**Selecting one of the crystals of space group R-3m by its density of states near the Fermi level**

Which of 9 crystals of space group R-3m reaches a density of states near the Fermi level of 0.20 states/eV per atom, within 0.01 states/eV per atom? To answer this, I computed the density of states near the Fermi level of one candidate at a time with PBEsol in ABINIT. For the geometries, I used structures relaxed beforehand with a different method, PBE. The candidates and their known mean atomic masses are shown in the table below.

```json
[
  {"candidate": "HfNb4C5", "mean atomic mass (u)": 61.02},
  {"candidate": "NbVC2", "mean atomic mass (u)": 41.97},
  {"candidate": "CoPtO2", "mean atomic mass (u)": 71.50},
  {"candidate": "SiSn", "mean atomic mass (u)": 73.40},
  {"candidate": "ZrVC2", "mean atomic mass (u)": 41.55},
  {"candidate": "Hf5Al2C3", "mean atomic mass (u)": 98.24},
  {"candidate": "TiVC2", "mean atomic mass (u)": 30.71},
  {"candidate": "Ta5Al2C3", "mean atomic mass (u)": 99.47},
  {"candidate": "AgAu", "mean atomic mass (u)": 152.42}
]
```

The choice of candidates was guided by earlier results for crystals of space group R-3m, in which a higher mean atomic mass was mostly accompanied by a lower density of states near the Fermi level.

I began with TiVC2 and found a density of states near the Fermi level of 0.42 states/eV per atom. Since the result is above the target, the next candidate was Hf5Al2C3, with a higher mean atomic mass of 98.24 u. This gave 0.27 states/eV per atom. The result lies above the target, which calls for a higher mean atomic mass. I took Ta5Al2C3, at 99.47 u, and its calculation gave 0.20 states/eV per atom. This crystal is therefore the one I was looking for.